**Target formation energy within crystals of three elements**

This entry searches 13 crystals of three elements for a formation energy of -2.7305 eV/atom. A deviation of 0.1000 eV/atom is accepted. Each candidate is calculated in turn with r2SCAN in VASP 6.6.1.

The mean nearest-neighbour distance of every candidate is known from earlier calculations. It is listed below.

\begin{tabular}{lrr}
\hline
candidate & structure & mean nearest-neighbour distance (Å) \\
\hline
Al2AsP & Pmc2\_1 & 2.391 \\
Co2NiPt12 & I4/m & 2.714 \\
Zr2GeO6 & I4/mmm & 2.152 \\
LaCrS3 & R-3c & 2.488 \\
SrGeS3 & cubic perovskite & 2.590 \\
Sr2SnO4 & Cmce & 2.159 \\
W3Mo5N8 & Cm & 2.154 \\
Al8Cu3Ru & C222 & 2.514 \\
BaGe2O5 & P-1 & 1.901 \\
Zr3TiO8 & Amm2 & 2.007 \\
TaNbSe5 & Pm & 2.505 \\
Si6GeSn & P-42m & 2.406 \\
InAu2Sb3 & Imm2 & 2.710 \\
\hline
\end{tabular}

Among crystals of three elements, a larger mean nearest-neighbour distance mostly goes with a higher formation energy. This rule comes from earlier results. It is used to pick the next candidate. For Al2AsP, the first candidate, the formation energy is -0.6805 eV/atom. The value is too high. The search moves to a smaller mean nearest-neighbour distance. For Zr3TiO8, with 2.007 Å, the result is -3.6128 eV/atom. The last two results, joined by a straight line, suggest a mean nearest-neighbour distance of about 2.123 Å. Among those left, Zr2GeO6 (2.152 Å) is closest, and it gives -2.7862 eV/atom. With this result the search is complete after three runs. This crystal is the answer.